Among 14 crystals that contain antimony, we look for one whose volume per atom comes to 15.92 Å³ within 0.60 Å³, calculating the volume per atom with PBEsol in VASP for one candidate after another.

For guidance we have the mean atomic mass of each candidate, which is known in advance and given in the following table.

| candidate | mean atomic mass (u) |
|---|---|
| Al6Sb3As2P (Pmm2) | 59.0 |
| Mn2CoNiSb2 (R3m) | 78.5 |
| Al2GaSb3 (P3m1) | 81.5 |
| NiSbTe4 (P2/m) | 115.1 |
| Al2SbP (Pmm2) | 51.7 |
| Rb2AgSbO4 (P2_1/m) | 58.1 |
| In2SbN (P4/mmm) | 91.4 |
| CsRbAgSbI6 (P4mm) | 120.9 |
| Ca3Au3SbAsP (P-6) | 104.3 |
| Ag2Sb2Te3Se (I4/mmm) | 115.1 |
| MgPtSb (half-Heusler) | 113.7 |
| Na3Sb (P6_3/mmc) | 47.7 |
| B5Sb2P3 (R3m) | 39.0 |
| Al2Ga4SbN5 (Pm) | 43.7 |

For crystals that contain antimony, earlier results suggest a simple guide: a higher mean atomic mass usually comes with a larger volume per atom. The choice of candidates follows this rule.

For the first candidate, In2SbN, the volume per atom is found to be 21.15 Å³. To bring the result down, a crystal with a lower mean atomic mass is chosen, namely Mn2CoNiSb2 at 78.5 u, and it yields 15.99 Å³. With this value inside the tolerance, the crystal in question has been found.